Which of the crystals of space group Fm-3m has the wanted formation energy?

In this exercise we search among 15 crystals of space group Fm-3m for one whose formation energy is -1.2066 eV/atom within 0.1000 eV/atom. Each candidate is calculated in turn with PBEsol in Quantum ESPRESSO.

Earlier calculations give the mean nearest-neighbour distance of each candidate, as listed in the table below.

| candidate | mean nearest-neighbour distance (Å) |
|---|---|
| Ni3Si | 2.386 |
| Ba2MgWO6 | 2.131 |
| Li6Br3N | 2.208 |
| K2MnCuF6 | 2.179 |
| Ba2MnWO6 | 2.146 |
| Pt7Sb | 2.806 |
| InW3 | 2.782 |
| Sr2NiWO6 | 2.097 |
| Ca2TiTaO6 | 2.112 |
| Cu3Si | 2.467 |
| Cu7W | 2.572 |
| Ba2VSbO6 | 2.185 |
| CsB3H3 | 1.519 |
| CsRbSb2O6 | 2.217 |
| Sr2NbPbO6 | 2.195 |

Earlier results for crystals of space group Fm-3m show that those with a larger mean nearest-neighbour distance mostly have a higher formation energy, and we use this to guide the choice among the candidates.

Beginning with Sr2NbPbO6, we find -2.3638 eV/atom.

That falls short, so we pick a candidate with a larger mean nearest-neighbour distance, namely Cu7W (2.572 Å), which yields 0.3298 eV/atom.

If the last two results are joined by a straight line, the target falls at a mean nearest-neighbour distance of about 2.357 Å. The remaining candidate closest to this is Ni3Si, with 2.386 Å, and we find -0.4227 eV/atom.

Since the result is too high, we choose Li6Br3N, whose mean nearest-neighbour distance of 2.208 Å is smaller. The calculation gives -1.1419 eV/atom.

We have therefore found the crystal we were looking for, after four runs in total.